### Candidates among crystals of space group P-6m2 that contain oxygen for a required band gap

The question is which of 13 crystals of space group P-6m2 that contain oxygen has a band gap of 3.794 eV, within 0.100 eV. Candidates were calculated one after another with HSEsol using VASP 6.6.1. Prior to these calculations, the structures were relaxed with PBEsol. Known values of mean atomic mass for the candidates are given in the table.

| candidate | mean atomic mass (u) |
|---|---|
| Sc2GaInO6 | 37.0 |
| Al2CO | 20.5 |
| Y2AlGaO6 | 37.1 |
| LaScO3 | 46.4 |
| Y2ScAlO6 | 34.6 |
| Ga2CuAuO4 | 58.0 |
| ScGaIn2O6 | 44.0 |
| LaAlO3 | 42.8 |
| Sc2AlGaO6 | 28.3 |
| AlGaIn2O6 | 42.2 |
| Cs6CuAuO2 | 109.0 |
| Al2GaInO6 | 33.5 |
| LaYO3 | 55.2 |

Among crystals of space group P-6m2 that contain oxygen, a higher mean atomic mass has been found in earlier results to go mostly with a smaller band gap, and the choice of candidates was guided accordingly.

First, AlGaIn2O6 was calculated, yielding a band gap of 3.418 eV. Too low a result led to the choice of a crystal with a lower mean atomic mass, namely Y2ScAlO6 (34.6 u), which yielded 4.828 eV. As the value exceeded the target, Y2AlGaO6, whose mean atomic mass is higher at 37.1 u, was calculated next and gave 4.611 eV. A mean atomic mass between 37.1 u and 42.2 u was indicated for the wanted crystal by the results obtained so far and by the rule that guided the search. No remaining candidate has a mean atomic mass within that range, and the search was concluded with no crystal found after three runs. The closest value among the crystals examined was 3.418 eV, for AlGaIn2O6.